# Matching a target shear modulus within a set of crystals of space group R-3m

The target is a shear modulus of 118.4 GPa ± 4.0 GPa. Among 8 crystals of space group R-3m, candidates are calculated one by one using PET-MAD-S 1.6+D3(BJ) (UPET).

Earlier calculations give the mean nearest-neighbour distance of each candidate:

```
candidate   mean nearest-neighbour distance (Å)
ScInN2                                    2.260
La2SeCl2F2                                2.692
RbYF4                                     2.313
SiGe5N8                                   1.894
CaPbF4                                    2.394
AlP                                       2.303
RbLaF4                                    2.439
MgBr2                                     2.668
```

Previous results for crystals of space group R-3m establish a tendency for the shear modulus to be lower where the mean nearest-neighbour distance is larger. The search makes use of this.

Starting with La2SeCl2F2, the shear modulus is 25.6 GPa. The last value lies below the target. Moving to a smaller mean nearest-neighbour distance, AlP (2.303 Å) is calculated, and 39.4 GPa is obtained. The result is too low. Next is a crystal with a smaller mean nearest-neighbour distance: SiGe5N8, with 1.894 Å. It gives 185.2 GPa. This is above the target, so the next candidate has a larger mean nearest-neighbour distance: ScInN2, with a mean nearest-neighbour distance of 2.260 Å. It gives 119.5 GPa. This crystal is therefore identified as the one sought, and no further candidates are examined.